Which of 9 films that contain selenium has an ionisation energy of 4.846 eV, within 0.040 eV? To find out, the ionisation energy is calculated for one candidate at a time with PBEsol in Quantum ESPRESSO 7.5. Before the search begins, it helps to recall the band gap of each candidate, which earlier calculations have already provided. These values are given in the following table.

```
candidate         crystal structure    film  band gap (eV)
Zn2TeSe(11-20)                  R3m   4.1 Å          2.403
MnSeO3(100)                    Pnma   9.0 Å          0.727
Cd2HgSeS2(11-20)               P3m1   6.3 Å          1.312
Ge5Te2Se2S(010)                  Cm   8.0 Å          0.491
Cu2SiSeS2(010)                 Imm2  11.0 Å          0.388
Sn5Te4Se(11-20)                R-3m   4.4 Å          0.843
Pb5Te4Se(110)                I4/mmm   6.4 Å          0.919
ZnHgSe2(11-20)                 P3m1   4.1 Å          1.979
Sn2PbSe2S(10-10)              P-3m1  10.9 Å          0.217
```

In earlier results for films that contain selenium, a larger band gap has mostly been accompanied by a higher ionisation energy. We use this trend to decide which of the candidates to examine.

Taking MnSeO3(100) first, we obtain 5.188 eV. Since the value lies above the target, we turn to a crystal with a smaller band gap, namely Cu2SiSeS2(010) with 0.388 eV, and obtain 4.567 eV. Drawing a straight line through the two latest results, we expect the target near a band gap of 0.540 eV. The closest remaining candidate is Ge5Te2Se2S(010) (0.491 eV), which yields 4.740 eV. The results gathered so far, read alongside the rule that steered the search, point to a band gap somewhere between 0.491 eV and 0.727 eV for the crystal we are looking for. None of the remaining candidates lies in that range, so the search stops here. Of all the crystals computed, Ge5Te2Se2S(010) came nearest, at 4.740 eV.